For GaAs (wurtzite), the biaxial strain in the (10-10) plane is sought that yields a minimum optical phonon frequency of 45.7 cm⁻¹, with a tolerance of 0.5 cm⁻¹. Answers are obtained from PBEsol+D3 calculations carried out with SIESTA. The set of settings at which runs were possible comprises -2, -1, 0, +1 and +2 % and no others.

A first calculation is made at 0 %, giving 51.8 cm⁻¹. The value lies above the target. To establish the direction of change, a second run at −1 % is made, giving 49.6 cm⁻¹.

From a linear estimate through the last two points, the target is expected near −2.8 %. We therefore run at −2 %, the closest available setting, and obtain 46.0 cm⁻¹. This falls within the tolerance, and the search is accordingly concluded.